At which strain along [110] under uniaxial stress does the maximum zone-centre phonon frequency without LO shift of Sr2AlSbO6 (Fm-3m) come to 767.19 cm⁻¹, within 0.70 cm⁻¹? The question was answered with PBE calculations carried out in VASP. Runs are available at 0, +0.75, +1.5 and +2.25 % and at no other settings, which means the setting in question can only be one of these.

A first calculation at 0 % yields 780.13 cm⁻¹. The first run sat at one end of the available settings, and its value came out too high. That left settings on one side only, so the search moved to +0.75 %, which gave 775.39 cm⁻¹. From a straight line through the last two runs, the target should be reached at about +2.05 %. The next run is therefore made at +2.25 %, the nearest setting available, and gives 766.79 cm⁻¹. This lies within the tolerance, so the search ends here after three runs.

The table below lists every run described above, in the order in which it was carried out.

```
strain (%)  max. phonon at Γ, no LO shift (cm⁻¹)
0                                         780.13
0.75                                      775.39
2.25                                      766.79
```